This entry searches for the pressure at which RbI (rock salt) has a lattice parameter a of 7.368 Å, within 0.020 Å. All runs use SevenNet-l3i5 in SevenNet. Runs are available only at 0, 0.5, 1 and 1.5 GPa.

Run 1 at 0 GPa gives 7.495 Å. The value is too high, and pressure usually shortens the lattice parameters. So 0.5 GPa comes next. It gives 7.376 Å. This meets the target of 7.368 Å. No further runs.